**Candidates among crystals of space group C2/m for a chosen volume per atom**

The search covers 11 crystals of space group C2/m, and ends when a candidate with a volume per atom of 15.213 Å³, within 0.300 Å³, is found. Each CHGNet 0.3.0 calculation is done in the chgnet package. Known values of mean atomic mass for the candidates are as follows.

```
candidate	mean atomic mass (u)
ZrHfTi2O8	41.12
Ba2CuAg3O4	72.58
Hf3SiO8	57.63
In2Si2O7	36.16
ScAlN2	24.99
La4B2N5	58.84
Ti2NbVO8	30.63
CoRu5Sn6	106.38
WP2	81.93
BaGeP2O8	33.33
Cd6SeS5	76.14
```

Earlier results for crystals of space group C2/m show that those with a higher mean atomic mass mostly have a larger volume per atom, which guides the choice of candidate.

1. BaGeP2O8 is tried first and gives 13.632 Å³.
2. This is too low, so a crystal with a higher mean atomic mass is tried next: ZrHfTi2O8, whose mean atomic mass is 41.12 u. It gives 11.819 Å³.
3. For ZrHfTi2O8 the result moves away from the target, which shows that the mean atomic mass does not decide everything. As the result is too low, the search moves to a higher mean atomic mass, choosing La4B2N5 (58.84 u). This gives 15.163 Å³.

That matches the target of 15.213 Å³, and the search stops after three runs.